Calculations with PET-OMAD-S in UPET are used to find the share of Ti replaced by Nb at which ZrTi2 (P-6m2) has a density of 6.257 g/cm³, to within 0.100 g/cm³. No settings other than 0, 25, 50, 75 and 100 % were considered in the runs.

The first calculation, at 75 %, results in 7.524 g/cm³. With the value too high and only one run available, the direction is unknown. A second run is therefore made at 100 %, giving 8.105 g/cm³. A linear estimate from the last two runs places the target at about 20 %, so the nearest available setting, 25 %, is used. It gives 6.290 g/cm³. The target of 6.257 g/cm³ is met within the tolerance, and the search is stopped.